### Finding the strain along [0001] under uniaxial stress that gives SiGe (wurtzite) the wanted density

We want the strain along [0001] under uniaxial stress at which SiGe (wurtzite) has a density of 3.85 g/cm³, within 0.01 g/cm³. The calculations for this are done with MACE-MPA-0 in MACE. We can only run the calculations at the following settings: -3.6, -2.4, -1.2 and 0 %. Values in between are not available.

For a start, we try 0 %, which gives 3.82 g/cm³.
So far the value is too low. Here some physics helps: stretching a crystal usually lowers its density. Following that, we try -2.4 % and get 3.88 g/cm³.
If we draw a straight line through the last two results, it hits the target at about -1.2 %. We run the nearest available setting, -1.2 %, and get 3.85 g/cm³.
That is close enough to the target of 3.85 g/cm³, so the search stops here after three runs.